We look for an effective electron mass of 0.41 mₑ, within 0.03 mₑ, among 9 crystals that contain tantalum. The effective electron mass is calculated with WC in SIESTA 5.4.2, one candidate at a time. The crystal structures were relaxed beforehand with a different method, PBEsol. Here is the band gap of each candidate, as found in earlier calculations.

| candidate | band gap (eV) |
|---|---|
| Li16Ta2As8O (R-3) | 1.709 |
| Na2TaNbO6 (R3) | 2.507 |
| NaLiTaNbO6 (R3) | 3.033 |
| Lu2ScTaO7 (Ama2) | 3.282 |
| TaNbIn2O8 (P2) | 3.275 |
| Sr2ScTaO6 (P4/mmm) | 1.293 |
| TaNb3O10 (P1) | 2.572 |
| Li16Ta2P8O (R-3) | 1.775 |
| ScTaSn2O6 (Fm-3m) | 1.788 |

Earlier results give us a rule of thumb for crystals that contain tantalum. When the band gap is larger, the effective electron mass is mostly larger too. This guides which candidate we try.

We begin with TaNbIn2O8 and get 1.14 mₑ. Too high. The next candidate should have a smaller band gap. We choose Li16Ta2P8O, whose band gap is 1.775 eV, and get 0.51 mₑ. The linear estimate from the last two results is a band gap of about 1.537 eV. Li16Ta2As8O, at 1.709 eV, is the nearest one left. Its result is 0.47 mₑ. We are above the target. So we look for a smaller band gap. Sr2ScTaO6, at 1.293 eV, gives 0.42 mₑ. The search is over after four runs: this crystal is the one we were looking for.